## Finding the pressure that gives LiInO (P4/mmm) a chosen mean nearest-neighbour distance

Calculations with LDA in SIESTA seek the pressure at which the mean nearest-neighbour distance of LiInO (P4/mmm) equals 2.0907 Å, within 0.0030 Å. Calculations are available only at 0, 2.5, 5, 7.5 and 10 GPa.

The search starts at 10 GPa. This gives 2.0600 Å.
So far the value was too low. The search moved to 7.5 GPa because pressure usually brings the atoms closer together. This run gave 2.0741 Å.
By a linear estimate, the target lies at about 4.6 GPa. The run is made at 5 GPa, the nearest possible setting. It yields 2.0895 Å.
The value is within the tolerance of the target, so the search stopped.